At which strain along [001] under uniaxial stress does the band gap of YAlGaN3 (Cm) come to 3.78 eV? We accept results within 0.01 eV. The calculations use HSE06@PBE in GPAW 26.7.0. The relaxation of the structures was done beforehand, with PBE. Only the following settings are possible for the runs: -1.5, -0.75, 0, +0.75 and +1.5 %.

The first result, at 0 %, is 3.73 eV. This is too low. One run does not show which way to go. So we make a second run at −0.75 %. It gives 3.68 eV. From the last two runs, a straight line puts the target near +0.75 %. We use +0.75 %, which is nearest. This gives 3.78 eV. This is within the tolerance, and the search is finished.